### Finding the biaxial strain in the (0001) plane that gives Sn2Se3S (P3m1) a target density

At which biaxial strain in the (0001) plane does the density of Sn2Se3S (P3m1) come to 5.658 g/cm³, within 0.007 g/cm³? Calculations with PBE+D3(BJ) in the unnamed code answer this. Results are available for -1, 0, +1 and +2 %, and nowhere in between.

The first run, at +1 %, gives 5.605 g/cm³. It is known that stretching a crystal usually lowers its density. With the current value too low, the next setting is 0 %, and it gives 5.653 g/cm³. Since this lies within the tolerance of the target, no further runs are needed.